Which of the crystals that contain chlorine has the band gap we want

Our task is to find, among 9 crystals that contain chlorine, a crystal with a band gap of 6.86 eV, within 0.20 eV. Each candidate gets its own PBE0@PBE calculation in GPAW. The structures we start from come out of an earlier relaxation with PBE, not with the method used here. Here is the mean atomic mass for all the candidates, known before we begin:

```
candidate      structure  mean atomic mass (u)
K3BrCl2             Immm                 44.68
Cs2NaYCl6          Fm-3m                 59.04
Ba3CaCl4F4          I4mm                 55.82
LaCl3             P6_3/m                 61.31
LiAg3Br2Cl2         P4mm                 70.16
KClO4               Pnma                 23.09
NaCl            P6_3/mmc                 29.22
CdHg3Sb4S8Cl4         Pm                 79.97
GePbCl4             R-3m                 70.27
```

For crystals that contain chlorine, earlier results tell us something useful: when the mean atomic mass is higher, the band gap is mostly smaller. So we let the mean atomic mass steer the search.

The first candidate is CdHg3Sb4S8Cl4, which gives 2.68 eV. That lands too low. We choose K3BrCl2, which has a lower mean atomic mass of 44.68 u, and get 6.56 eV. The result is below the target, so we go for a lower mean atomic mass. With NaCl, at 29.22 u, we get 6.79 eV. So this is the crystal we are looking for, and we stop after three runs.